At which biaxial strain in the (001) plane does HfSiO4 (Cmmm) reach a density of 7.18 g/cm³, within 0.02 g/cm³? This is determined by calculations with PET-MAD-S 1.6 in UPET. No runs are provided outside the set -1.2, 0, +1.2 and +2.4 %.

The search starts at 0 %, which gives 7.41 g/cm³. Value so far: too high. Physically, stretching a crystal usually lowers its density. The search therefore moves to +2.4 %, with the result 7.17 g/cm³. This value meets the target within the tolerance, and the search is finished after two runs. The interpolated setting for exactly 7.18 g/cm³ is about +2.30 %.